Matching a wanted density for Pb2SeS (P4/nmm) by adjusting the biaxial strain in the (001) plane

The task is to find the biaxial strain in the (001) plane that puts the density of Pb2SeS (P4/nmm) at 7.95 g/cm³, with a tolerance of 0.02 g/cm³. We calculate with PBEsol, using VASP. The available settings are -1.5, -0.75, 0, +0.75 and +1.5 %. There are no runs at any other setting.

We start at 0 %. That gives 8.05 g/cm³. Current value: too high. The physics says that stretching a crystal usually lowers its density, so the next setting is +1.5 %, and it yields 7.83 g/cm³. Draw a straight line through the last two points: it hits the target near +0.68 %. We take +0.75 %, the closest setting, and get 7.94 g/cm³. That is close enough to 7.95 g/cm³, within the tolerance, so the search ends after three runs.